## Finding the strain along [0001] under uniaxial stress that gives Ga3In4As6P (R3m) a chosen volume per atom

We want to know at which strain along [0001] under uniaxial stress the volume per atom of Ga3In4As6P (R3m) reaches 26.51 Å³, within 0.01 Å³. We answer this with PBE calculations in VASP. Runs are available at -1.5, -1, -0.5 and 0 % and at no other settings.

The first run, at 0 %, gives 26.66 Å³. The value obtained so far is too high. Since stretching a crystal usually gives it more volume, the next run uses -1 %, which gives 26.51 Å³. The result is close enough to the target of 26.51 Å³, and no further runs are needed.